The aim is to find the biaxial strain in the (100) plane at which the in-plane stress of MgZn3O4 (Cm) reaches 4.152 GPa, within 0.500 GPa. This is determined with PBEsol calculations in the unnamed plane-wave code. Runs are available at -2.4, -1.2, +1.2 and +2.4 % and at no intermediate or further settings.

The first run, at -2.4 %, gives -5.261 GPa. It is known that more stretching needs more tensile stress. With the current value too low, this points to -1.2 % as the next setting. The run gave -2.545 GPa. Drawing a straight line through the last two points puts the target near +1.8 %. The run at +1.2 %, the nearest available setting, gives 2.366 GPa. From the last two runs, a linear estimate gives roughly +2.1 %. The next run is therefore at +2.4 %, the nearest possible setting, and gives 4.478 GPa. The result is within the tolerance, which ends the search. In total, four runs were needed.

The runs described above are listed in the following table in order of execution.

| strain (%) | in-plane stress (GPa) |
|---|---|
| -2.4 | -5.261 |
| -1.2 | -2.545 |
| 1.2 | 2.366 |
| 2.4 | 4.478 |